The pressure at which Al2SbP (R3m) reaches a target density

The aim is to find the pressure that brings the density of Al2SbP (R3m) to 3.922 g/cm³ within 0.020 g/cm³. We calculate this with SevenNet-l3i5+D3(BJ) in SevenNet. We compute this quantity only at 0, 2, 4 and 8 GPa.

Starting at 0 GPa, we obtain a value of 3.527 g/cm³.

With the current value too low, we turn to 2 GPa, because pressure raises the density. This run yields 3.636 g/cm³.

The straight line through the two most recent points crosses the target at roughly 7.2 GPa. Running at 8 GPa, as close as the settings allow, gives 3.923 g/cm³.

This result lies within the tolerance, and the search ends.